### The formation energy as a selection criterion for crystals that contain boron

This experiment searches 14 crystals that contain boron for a formation energy of -0.8484 eV/atom, allowing 0.0600 eV/atom either way. Each candidate is calculated separately with r2SCAN+rVV10, using VASP.

The table below summarises the mean nearest-neighbour distance for each candidate, taken from earlier calculations.

```
candidate          mean nearest-neighbour distance (Å)
ScBN2 (Pmm2)                                    1.6123
AlB2PN2 (I-4m2)                                 1.7717
In3B3P2N4 (P3m1)                                1.7981
Al3B3PN5 (P3m1)                                 1.7007
InBAsN (P3m1)                                   2.1268
Al3B3As2N4 (P3m1)                               1.7625
GaBSb2 (P-6m2)                                  2.3715
B2AsN (P-6m2)                                   1.7547
Ga3B3P2N4 (P3m1)                                1.7430
AlB2N3 (C2/m)                                   1.4873
TaBC2 (P6_3mc)                                  1.7786
GaB3As2N2 (P3m1)                                1.8624
Al3B3P2N4 (P3m1)                                1.7319
B4PN3 (Imm2)                                    1.5039
```

For crystals that contain boron, earlier results suggest that the mean nearest-neighbour distance and the formation energy mostly rise together. Candidates with a larger mean nearest-neighbour distance are therefore expected to have a higher formation energy.

1. The first candidate is ScBN2, with a formation energy of -0.9235 eV/atom.
2. The value is too low. We move to a larger mean nearest-neighbour distance and take Al3B3PN5 (1.7007 Å), which gives -0.8756 eV/atom.

The deviation is within the tolerance. The crystal sought has therefore been found after two runs.